We search for the biaxial strain in the (001) plane that brings the mean nearest-neighbour distance of TiCoF6 (P4/mmm) to 1.8992 Å, allowing 0.0004 Å, using PET-OMat-S in UPET 0.3.1. Calculations can be done at -1.6, -0.8, 0, +0.8 and +1.6 % only, which sets the resolution of the answer.

At -1.6 %, the first result is 1.8906 Å. So far the result is too low. It is known that stretching a crystal usually moves its atoms apart. This points to -0.8 % as the next setting, which yields 1.8931 Å. From the last two runs, a linear estimate gives +1.15 %. At +0.8 %, the closest available setting, the result is 1.8976 Å. A linear estimate from the last two runs puts the target near +1.37 %. We run at +1.6 %, the closest available setting, and obtain 1.8993 Å. This is within the tolerance, so the search stops here.